# On the share of Cs replaced by Rb at which Cs2O (R-3m) attains a set mean nearest-neighbour distance

The share of Cs replaced by Rb is to be found at which Cs2O (R-3m) has a mean nearest-neighbour distance of 2.8210 Å, within 0.0040 Å. Calculations are done with PBEsol in GPAW 26.7.0. Runs can be performed at the following settings only: 0, 25, 62.5 and 87.5 %.

The search begins at 25 %, which gives 2.7799 Å.

The result falls short of the target. To learn the direction, a second run is made at 0 %. It gives 2.8204 Å. The target of 2.8210 Å is met within the tolerance. The search is complete after two runs.